At which share of P replaced by Sb does Nb2Cd3P4 (P-43m) have a volume per atom of 28.3 Å³, within 0.3 Å³? To find out, we run PET-OMAD-S calculations in UPET 0.3.1 at several settings. Here the available settings are 0, 25, 50, 75 and 100 %, and results exist for no others.

The search opens with a run at 0 %, which gives 21.4 Å³. We started at one end of the available settings, and the value there is too low. Only the settings on the opposite side can help, so the next run uses 50 % and yields 24.3 Å³.

The last step went the right way but not far enough, so the next run is at 75 %, further on. It gives 26.1 Å³. The direction was right, but the step was too small. Going on to 100 % yields 28.3 Å³. Since this lies within the tolerance of the target value, we stop here, having made four runs in total.